Among 8 crystals that contain nickel, I want one whose degree of spin polarisation near the Fermi level is 14 %, within 3 %. I run rSCAN in GPAW 26.7.0, one candidate after another.

Known mean atomic mass for all candidates:

| candidate | mean atomic mass (u) |
|---|---|
| NiRh2Sn (Heusler) | 95.8 |
| NiMoSi (half-Heusler) | 60.9 |
| VNiSi (half-Heusler) | 45.9 |
| Co3Ni (I4/mmm) | 58.9 |
| NiReGe (half-Heusler) | 105.8 |
| NiO (zinc blende) | 37.3 |
| NiReBi (half-Heusler) | 151.3 |
| NiO (CsCl type) | 37.3 |

Among crystals that contain nickel, a higher mean atomic mass has mostly gone with a lower degree of spin polarisation near the Fermi level in earlier results. This guides my choice. I start with NiO (CsCl type). Its degree of spin polarisation near the Fermi level comes out at 100 %. That is above the target. Next is NiReBi, with a higher mean atomic mass of 151.3 u. Result: 13 %. This crystal fits, which ends the search.